# Determination of the pressure that yields a target volume per atom in AlGaIn4As6 (Cm)

This study seeks the pressure that brings the volume per atom of AlGaIn4As6 (Cm) to 27.5 Å³, within 0.1 Å³, by means of MACE-MPA-0 calculations with MACE. Runs could be performed exclusively at 0, 1, 2, 3 and 4 GPa, and no intermediate settings were considered.

At 4 GPa, the first result is 25.9 Å³. The value obtained so far is too low. Since pressure lowers the volume per atom, the next run used 2 GPa, which gave 26.7 Å³.

A straight line through the last two runs reaches the target at approximately 0.0 GPa. The nearest available setting, 0 GPa, gives 27.6 Å³. With this result inside the tolerance, the search is complete after three runs in total.

For reference, the complete sequence of runs is given in the following table.

| pressure (GPa) | volume per atom (Å³) |
|---|---|
| 4 | 25.9 |
| 2 | 26.7 |
| 0 | 27.6 |